Adjusting the biaxial strain in the (111) plane to set the density of InAs (rock salt)

The task here is to find the biaxial strain in the (111) plane at which the density of InAs (rock salt) comes to 6.92 g/cm³, within 0.01 g/cm³. We answer it by calculation with PBEsol in VASP. We are restricted to the settings -0.8, 0, +0.8 and +1.6 %, since these are the only ones for which calculations can be run.

We begin at 0 % and obtain 6.97 g/cm³.

The value so far is too high. Since stretching a crystal usually lowers its density, the next setting lies on the side that corrects this, and it is +0.8 %. It gives 6.92 g/cm³. The result meets the target of 6.92 g/cm³ within the tolerance, which ends the search after two runs.